# Search among crystals of space group Cm for a wanted estimated Vickers hardness

The task was to find which of 12 crystals of space group Cm had an estimated Vickers hardness of 4.7 GPa, within 0.1 GPa. The estimated Vickers hardness was calculated with PBE in VASP 6.6.1 for one candidate at a time. The formation energy of each candidate was already known from earlier calculations and is listed below.

| candidate | formation energy (eV/atom) |
|---|---|
| Al3Ga2InP6 | −0.49 |
| In3AsPN | −0.03 |
| AlGaInP3 | −0.41 |
| GaIn3Sb4 | −0.12 |
| Al2InSb2As | −0.21 |
| Al4AsP3 | −0.59 |
| AlGa2InSb4 | −0.14 |
| Al4SbAs2P | −0.40 |
| Al2InAsP2 | −0.44 |
| Al6Sb5P | −0.22 |
| Ga4SbAs2P | −0.28 |
| Ga5InP6 | −0.37 |

Earlier results for crystals of space group Cm showed that those with a higher formation energy mostly had a lower estimated Vickers hardness, and this guided the choice of candidates.

We started with GaIn3Sb4, which gave 3.1 GPa. That was too low, so a crystal with a lower formation energy came next: Ga4SbAs2P, whose formation energy was −0.28 eV/atom. It gave 5.8 GPa. Drawing a straight line through the last two results gave a formation energy of about −0.21 eV/atom for the target. We chose Al2InSb2As, whose formation energy of −0.21 eV/atom was nearest among those left, and obtained 4.2 GPa. A straight line through the last two results put the target at a formation energy of about −0.23 eV/atom. Of the candidates left, Al6Sb5P came nearest, at −0.22 eV/atom, and it gave 4.7 GPa. That result matched 4.7 GPa within the tolerance, so the search stopped after four runs.